This search looks for the biaxial strain in the (001) plane at which the in-plane stress of SiGe6Sn (Cm) comes to 2.4 GPa, within 0.3 GPa, using PBEsol in GPAW 26.7.0. Our setup supports runs at -3, -1.5, +1.5 and +3 % only.

We start at -3 % and obtain -4.3 GPa. The value so far is too low. Since more stretching needs more tensile stress, the search moves to -1.5 %, which gives -2.1 GPa.

From a linear estimate on the last two points, the target lies at about +1.6 %. The run at the nearest setting, +1.5 %, gives 1.8 GPa. The direction is right, the step too small. A run further on, at +3 %, yields 3.5 GPa. Both neighbouring settings, +1.5 % and +3 %, miss the tolerance, although their results lie on either side of the target of 2.4 GPa. Of the two, +1.5 % is closer, with 1.8 GPa. A linear estimate puts the target at about +2.0 %.